Among 8 crystals of two elements, we look for a band gap of 1.055 eV, within 0.200 eV, and run AM05 in Elk on one candidate at a time. We take the crystal structures as relaxed with HSE06 and do not relax them again. We start from the mean atomic mass, which the table gives for each candidate.

| candidate | structure | mean atomic mass (u) |
|---|---|---|
| AlSb | zinc blende | 74 |
| SnO2 | rutile | 50 |
| SiTe2 | P4_12_12 | 94 |
| HfO2 | P4_2/nmc | 70 |
| GeTe2 | P4_12_12 | 109 |
| ScN | zinc blende | 29 |
| AlN | zinc blende | 20 |
| CaF2 | fluorite | 26 |

Earlier results for crystals of two elements show that those with a higher mean atomic mass mostly have a smaller band gap. This guides the choice of candidates. Our first calculation, on HfO2, returns 4.669 eV. The result exceeds the target. We therefore pick GeTe2, whose mean atomic mass is higher at 109 u, and obtain 0.496 eV. A linear estimate from the last two results suggests a mean atomic mass of about 104 u. Among those left, SiTe2 is nearest, at 94 u. Its result is 0.760 eV. A linear estimate from the last two results suggests a mean atomic mass of about 77 u. Among those left, AlSb is closest with 74 u. Its result is 1.226 eV. This crystal meets 1.055 eV, and the search concludes.